Task: find the share of Ta replaced by V that brings the lattice parameter a of TaNbC2 (C2/m) to 13.588 Å (tolerance 0.020 Å). Method: PBEsol, program: VASP. The set of settings for which results can be obtained is limited to 0, 33.3, 66.7 and 100 %.

Starting at 100 % gives 13.275 Å. The first run lies at a limit of the range, and its result is too low. Only one direction is left. The run at 33.3 % gives 13.580 Å. The result lies within the tolerance, and the search stops here, after two runs.